### On the strain along [100] under uniaxial stress required for a prescribed mean nearest-neighbour distance of TiNiGe2 (Pmn2_1)

The target is a mean nearest-neighbour distance of 2.454 Å for TiNiGe2 (Pmn2_1), within 0.001 Å. The corresponding strain along [100] under uniaxial stress is located by a sequence of PBEsol calculations in CP2K. The available runs are restricted to -2.25, -1.5, -0.75 and 0 %, and no intermediate settings can be computed.

The first run, at −0.75 %, gives 2.463 Å.

The current value is too high. It is known that stretching a crystal usually moves its atoms apart. The search therefore moves to −2.25 %, which yields 2.454 Å.

The result is within the tolerance, so the search is complete after two runs.